Problem: determine the strain along [100] under uniaxial stress that gives Cd5HgTe3Se3 (Cm) a volume per atom of 32.078 Å³ ± 0.007 Å³. Method: r2SCAN, as run in VASP. The setting can take only the values -0.5, 0, +0.5 and +1 %, and each run uses one of these.

At 0 %, the starting point, the result is 32.129 Å³.

The current value is too high, and stretching a crystal usually gives it more volume. Accordingly, −0.5 % is chosen next. It gives 32.080 Å³. This is within the tolerance, so the search ends.